Target: a maximum gap near the Fermi level of 0.677 eV, within 0.100 eV. The candidates are 12 point defects in crystals that contain selenium. Their maximum gap near the Fermi level is calculated one by one with PBEsol in GPAW.

For each candidate, the change in volume per atom is known from previous calculations. The table collects these values.

```
candidate    crystal structure                      defect  change in volume (%)
Na3AsSe3                 P2_13   S-doped, cell of 28 atoms                -0.816
Cd4SeS3                   P3m1  Al-doped, cell of 32 atoms                -0.320
MnSe                      R-3m  Te-doped, cell of 28 atoms                 1.304
Ga2HgSe4                   I-4  Cd-doped, cell of 35 atoms                -0.089
ZnCd3Se4                 P-43m  As-doped, cell of 32 atoms                -0.195
SrLi4Se2Br2             P4/mmm  Cl-doped, cell of 36 atoms                 0.007
K2CdSe2O6                 R-3m  Al-doped, cell of 44 atoms                 0.202
ZnCd2Se3                  P3m1  Mg-doped, cell of 36 atoms                 0.862
AlGaAg2Se4                 I-4  Sn-doped, cell of 32 atoms                 2.461
Zn4Te3Se                  Amm2                    12.5% Ga                 2.324
CdSe               zinc blende  In-doped, cell of 32 atoms                 1.094
Zn2TeSe                  P-4m2                    12.5% Sb                -0.188
```

Among point defects in crystals that contain selenium, a larger change in volume per atom mostly goes with a smaller maximum gap near the Fermi level. Earlier results show this. The choice of candidate follows from it.

The opening candidate is Al-doped K2CdSe2O6, with a result of 3.501 eV.

The result is above the target. So a crystal with a larger change in volume per atom comes next: Sn-doped AlGaAg2Se4, at 2.461 %. It yields 0.218 eV.

The last two results suggest, on a straight line, a change in volume per atom of about 2.145 %. The nearest candidate still open is Zn4Te3Se with 12.5% Ga (2.324 %). Its result is 0.224 eV.

The result is below the target. So a crystal with a smaller change in volume per atom comes next: Te-doped MnSe, at 1.304 %. It yields 0.269 eV.

That is too low. The next candidate has a smaller change in volume per atom. It is Mg-doped ZnCd2Se3, with a change in volume per atom of 0.862 %. It gives 0.664 eV.

This crystal is the one sought. The search ends.